I want to find, among 14 crystals that contain cerium, one with a density of 7.448 g/cm³ within 0.200 g/cm³. Each candidate is calculated separately with PBEsol in GPAW.

I use the known mean atomic mass of the candidates, given in the following table.

\begin{tabular}{lrr}
\hline
candidate & structure & mean atomic mass (u) \\
\hline
CeRuPO & P4/nmm & 72.04 \\
Ce2ZnCu3 & Cm & 89.38 \\
CeCo2Ge2 & I4/mmm & 80.65 \\
CeAuSb2 & P4/nmm & 145.15 \\
CeHf & R-3m & 159.31 \\
BaNaCeNbO6 & F-43m & 48.93 \\
Ce2SnO6 & P-3m1 & 54.99 \\
Ce2TiO6 & P-3m1 & 47.12 \\
Ce2HfO6 & P-3m1 & 61.64 \\
BaNaCeAsO6 & F-43m & 47.14 \\
Ce2AsICl2 & P4mm & 92.16 \\
BaNaCePO6 & F-43m & 42.74 \\
Ce2ZrO6 & P-3m1 & 51.94 \\
Ba2CeSnO6 & P4/mmm & 62.95 \\
\hline
\end{tabular}

I choose using a trend from earlier results for crystals that contain cerium: where the mean atomic mass is higher, the density is mostly higher as well.

First I calculate CeCo2Ge2: 8.463 g/cm³.

Too high. I move to a lower mean atomic mass and choose Ce2SnO6 (54.99 u), which gives 7.321 g/cm³.

This crystal is the answer, and I need no further candidates.